The question is this. At which biaxial strain in the (001) plane does the volume per atom of PbTe (rock salt) reach 34.078 Å³, within 0.060 Å³? We answer it with calculations using PBEsol in VASP 6.6.1. Not every setting can be computed. The runs are limited to -1, -0.5, 0, +0.5 and +1 %.

A first calculation at 0 % gives 33.444 Å³. Here the result is too low. Since stretching a crystal usually gives it more volume, we can tell where to look rather than guess. The next run uses +1 %, and it yields 34.089 Å³. The result lies within the tolerance, so no further runs are needed. If we interpolate between the runs, 34.078 Å³ is reached exactly at roughly +0.983 %.